Target: an in-plane stress of −15.101 GPa for SiO2 (rutile), within 2.000 GPa. Setting: biaxial strain in the (001) plane. Method: PBEsol in VASP. Runs can be done only at -3, -1.5, +1.5 and +3 %, and at no other settings.

The first run, at −1.5 %, gives −8.725 GPa. The current value is too high. It is known that more stretching needs more tensile stress, so −3 % is the sensible next setting. It gives −19.006 GPa. The search ends without a match. The target of −15.101 GPa falls between the results for the neighbouring settings −3 % and −1.5 %, and both miss the tolerance. −3 % comes closest with −19.006 GPa. Interpolating linearly puts the target at roughly −2.4 %.